**Worked example: choosing from crystals that contain magnesium by minimum direct gap**

Among 13 crystals that contain magnesium, which one has a minimum direct gap equal to 6.1 eV, to within 0.2 eV? We answer this by calculating the minimum direct gap of candidates in turn, using G0W0@PBE in VASP. Before these calculations were made, each structure was relaxed using PBEsol. The known mean atomic masses of the candidates are these.

\begin{tabular}{lr}
\hline
candidate & mean atomic mass (u) \\
\hline
Mg3P2 (P-3m1) & 27.0 \\
Mg2TeS (P3m1) & 52.1 \\
MgS (zinc blende) & 28.2 \\
MgO (Pm-3n) & 20.2 \\
K2MgH4 (I4/mmm) & 15.2 \\
MgSiN2 (R3m) & 20.1 \\
MgPbTeSe (P3m1) & 109.5 \\
MgZnHgS3 (P3m1) & 64.4 \\
MgZnTe2 (R3m) & 86.2 \\
LiMgF3 (cubic perovskite) & 17.6 \\
MgSnN2 (I-42d) & 42.8 \\
MgZrAl2O6 (P4/mmm) & 26.5 \\
MgSiP2 (I-42d) & 28.6 \\
\hline
\end{tabular}

Previous results for crystals that contain magnesium suggest that a higher mean atomic mass generally accompanies a smaller minimum direct gap. The choice of candidate is guided by this.

1. For the first candidate, MgO, we obtain a minimum direct gap of 5.4 eV.
2. The target has not been reached, and so the next choice is K2MgH4, with a lower mean atomic mass (15.2 u). This gives 6.2 eV.

This crystal is therefore the one we wanted, found after two runs.